At which biaxial strain in the (11-20) plane does the volume per atom of WTeO6 (P6/mmm) come to 15.9 Å³, within 0.1 Å³? The following runs with PET-OMat-S in UPET settle this. Calculations are available only at the following settings: -1.2, 0, +1.2 and +2.4 %.

We start at 0 % and obtain 15.3 Å³.

So far the result is too low, and stretching a crystal usually gives it more volume. The search therefore moves to +1.2 %, on the side that corrects this, and obtains 15.6 Å³.

A straight line through the last two runs reaches the target at about +2.4 %. The nearest setting available is +2.4 %, which gives 16.0 Å³.

Since this is close enough to 15.9 Å³, within the tolerance, no further runs are needed. The search took three runs in total.